Among 13 crystals of space group R3m, we looked for a minimum direct gap of 1.724 eV, within 0.090 eV. The minimum direct gap was computed with r2SCAN+D3(BJ) in VASP for one candidate at a time. Earlier calculations provide the mean nearest-neighbour distance for all candidates. The table lists them.

| candidate | mean nearest-neighbour distance (Å) |
|---|---|
| Sc3SbTe6 | 2.900 |
| Mg2PCl | 2.445 |
| MoTeSe | 2.597 |
| BiSb3Te3Se3 | 2.958 |
| KNO3 | 1.561 |
| InS | 2.521 |
| WO2 | 2.041 |
| Zn2In2S5 | 2.379 |
| Bi2Sb2Se3S3 | 2.781 |
| Mg2PI | 2.530 |
| Al2AsP | 2.382 |
| Mg2PBr | 2.476 |
| AgGaS2 | 2.421 |

We guided the choice by a trend seen in earlier results for crystals of space group R3m. Those with a larger mean nearest-neighbour distance mostly show a smaller minimum direct gap.

1. We began with Mg2PI, which gives 1.618 eV.
2. To raise the result, we chose Mg2PBr, whose mean nearest-neighbour distance is smaller (2.476 Å). This gives 0.837 eV.
3. The result for Mg2PBr moved away from the target, against the rule of thumb. The mean nearest-neighbour distance is not all that counts. To raise the result, we chose WO2, whose mean nearest-neighbour distance is smaller (2.041 Å). This gives 1.700 eV.

Its value matches 1.724 eV within the tolerance, so this crystal is the one we looked for.